Target: a transverse speed of sound of 1.106 km/s ± 0.200 km/s, sought among 12 crystals of two elements. Each candidate is a separate PET-OMAD-S calculation in UPET.

The candidates and their previously known mean atomic mass are listed here.

```json
[
  {"candidate": "K3As", "structure": "P6_3/mmc", "mean atomic mass (u)": 48},
  {"candidate": "Si9Sn", "structure": "R3m", "mean atomic mass (u)": 37},
  {"candidate": "Ta3V", "structure": "Fm-3m", "mean atomic mass (u)": 148},
  {"candidate": "Si2Sn", "structure": "Cm", "mean atomic mass (u)": 58},
  {"candidate": "TiN", "structure": "rock salt", "mean atomic mass (u)": 31},
  {"candidate": "Al3Cu", "structure": "P4/mmm", "mean atomic mass (u)": 36},
  {"candidate": "W2C", "structure": "Pbcn", "mean atomic mass (u)": 127},
  {"candidate": "Ta2Nb", "structure": "CdI2 type", "mean atomic mass (u)": 152},
  {"candidate": "AlN", "structure": "P4_2/mnm", "mean atomic mass (u)": 20},
  {"candidate": "LaTl3", "structure": "Cu3Au type", "mean atomic mass (u)": 188},
  {"candidate": "SrB6", "structure": "Pm-3m", "mean atomic mass (u)": 22},
  {"candidate": "Si7Sn", "structure": "R3m", "mean atomic mass (u)": 39}
]
```

Earlier results for crystals of two elements show that those with a higher mean atomic mass mostly have a lower transverse speed of sound, and this guided the choice of candidates. A first calculation for Si9Sn returns 3.742 km/s. As the result exceeds the target, the next candidate has a higher mean atomic mass. W2C (127 u) yields 2.792 km/s. With the result too high, the next choice is LaTl3, which has a higher mean atomic mass (188 u). The calculation gives 1.298 km/s. This crystal is therefore the one sought, and the search ends here.